Calculations with GPAW 26.7.0, using PBE, are performed candidate by candidate in order to find which of 12 films with (100) faces has an ionisation energy of 4.5 eV, within 0.1 eV. All structures had been relaxed beforehand at the PBEsol level.

For each candidate the band gap has been computed before, and the results are set out here.

```json
[
  {"candidate": "In2CuPS2(100)", "crystal structure": "I-4m2", "film": "4.0 Å", "band gap (eV)": 0.85},
  {"candidate": "Pb2SeS(100)", "crystal structure": "P4/nmm", "film": "8.6 Å", "band gap (eV)": 1.04},
  {"candidate": "LiSnSb(100)", "crystal structure": "Cmc2_1", "film": "6.4 Å", "band gap (eV)": 0.31},
  {"candidate": "LaTaSi2O8(100)", "crystal structure": "I-4m2", "film": "3.4 Å", "band gap (eV)": 1.85},
  {"candidate": "Al2Ga2P2NCl3(100)", "crystal structure": "–", "film": "10 Å, N at the surface", "band gap (eV)": 2.20},
  {"candidate": "Al3In2P5(100)", "crystal structure": "Imm2", "film": "4.0 Å", "band gap (eV)": 2.12},
  {"candidate": "Cd4HgTe5(100)", "crystal structure": "Imm2", "film": "6.9 Å", "band gap (eV)": 1.43},
  {"candidate": "Ta2O5(100)", "crystal structure": "Pmmn", "film": "7.7 Å", "band gap (eV)": 2.39},
  {"candidate": "GaAlN2(100)", "crystal structure": "Pmn2_1", "film": "9.4 Å", "band gap (eV)": 2.49},
  {"candidate": "LiZnPS4(100)", "crystal structure": "I-4", "film": "8.6 Å", "band gap (eV)": 2.71},
  {"candidate": "Al4GaAs5(100)", "crystal structure": "Imm2", "film": "4.0 Å", "band gap (eV)": 1.87},
  {"candidate": "AlGaInN3(100)", "crystal structure": "P2_1", "film": "9.8 Å", "band gap (eV)": 1.40}
]
```

Among films with (100) faces, a larger band gap has generally gone together with a higher ionisation energy in earlier results. The search makes use of this. Starting with Al3In2P5(100), one obtains an ionisation energy of 5.8 eV. To lower the result, a candidate with a smaller band gap is needed, and Pb2SeS(100) (1.04 eV) is calculated next, giving 4.5 eV. This crystal therefore meets the requirement, and the search is complete.